### Selecting from crystals that contain nickel by Debye temperature

The question is which of 11 crystals that contain nickel reaches a Debye temperature of 362 K, with a tolerance of 10 K. PET-OMat-S+D3(BJ) calculations in UPET test one candidate at a time.

The following values of mean nearest-neighbour distance for the candidates come from earlier calculations.

| candidate | structure | mean nearest-neighbour distance (Å) |
|---|---|---|
| K4MgNi3F12 | Im-3m | 2.1795 |
| Ti2NiPtSi2 | Pmc2_1 | 2.4021 |
| Lu3NiPt2Bi3 | Imm2 | 2.7719 |
| LuY2Ni3Sb3 | P3m1 | 2.6835 |
| LuNiP | half-Heusler | 2.5006 |
| Y2Ni2SiTe | R3m | 2.5875 |
| HfNiSi | half-Heusler | 2.4745 |
| LuNiBi | half-Heusler | 2.7343 |
| K2NiCl4 | P4/mmm | 2.4832 |
| LuNiSb | half-Heusler | 2.6756 |
| K4Mg3NiF12 | Im-3m | 2.1726 |

For crystals that contain nickel, earlier results show that the Debye temperature is mostly lower when the mean nearest-neighbour distance is larger, so the next candidate is chosen with that in mind.

The first candidate is Lu3NiPt2Bi3, and its Debye temperature comes out as 233 K. The value falls short, so the next candidate has a smaller mean nearest-neighbour distance: LuNiP (2.5006 Å), giving 375 K. Since the value is too high, Y2Ni2SiTe follows, with its larger mean nearest-neighbour distance of 2.5875 Å. The result is 360 K. The answer is Y2Ni2SiTe, with 360 K, after three runs.